Adjusting the pressure to obtain a chosen mean nearest-neighbour distance for CdS (zinc blende)

This study searches for the pressure that brings the mean nearest-neighbour distance of CdS (zinc blende) to 2.4868 Å, to within 0.0040 Å, using PBEsol calculations in Quantum ESPRESSO. Runs can be performed at 0, 2, 4 and 6 GPa, and at no settings in between.

At 0 GPa, the first calculation gives a value of 2.5264 Å. At this point the result is too high. It is known that pressure usually brings the atoms closer together. This points the search toward 4 GPa, where the value is 2.4785 Å. Since the results at 0 GPa and 4 GPa bracket the target, 2 GPa is tried next and yields 2.5004 Å. Both neighbouring settings, 2 GPa and 4 GPa, miss the tolerance, although the target of 2.4868 Å lies between their results. The search therefore reports 4 GPa as the closest, with 2.4785 Å. Interpolating linearly between the two results gives an estimate of about 3.2 GPa.